# Tuning the mean nearest-neighbour distance of LaTi2AgO6 (P4/mmm) by biaxial strain in the (001) plane

At which biaxial strain in the (001) plane does the mean nearest-neighbour distance of LaTi2AgO6 (P4/mmm) reach 2.1157 Å, within 0.0010 Å? We answer this with PBE calculations in the unnamed plane-wave code. The calculations can be set up for the following settings and no others: 0, +1.2, +2.4 and +3.6 %.

A first run at 0 % returns 2.1016 Å. So far the result is too low. We know that stretching a crystal usually moves its atoms apart. This points to +1.2 % as the next setting, which gives 2.1085 Å. The last two runs define a line that meets the target near +2.5 %. Running at +2.4 %, the nearest setting, gives 2.1162 Å. This falls within the tolerance. The search is complete after three runs.